## The lattice parameter a of V3Sn (Pm-3n) as a function of share of Sn replaced by Al

This section follows a search for the share of Sn replaced by Al at which the lattice parameter a of V3Sn (Pm-3n) equals 4.8969 Å within 0.0070 Å, using PBEsol in the unnamed code. It is worth keeping in mind that the runs are limited to a fixed set of settings, namely 0, 25, 50, 75 and 100 %.

The search begins at 25 %, where the value is 4.8693 Å. That is too low, and a single run does not show which way to move, so a second run follows at 75 %. It gives 4.7934 Å. The linear estimate from the last two runs is about 7 %. The nearest available setting is 0 %, and there the value is 4.8999 Å. The result therefore meets the target of 4.8969 Å within the tolerance, and we end the search.

The runs described above are listed in the next table in the order in which they were made.

```
share replaced (%),a (Å)
25,4.8693
75,4.7934
0,4.8999
```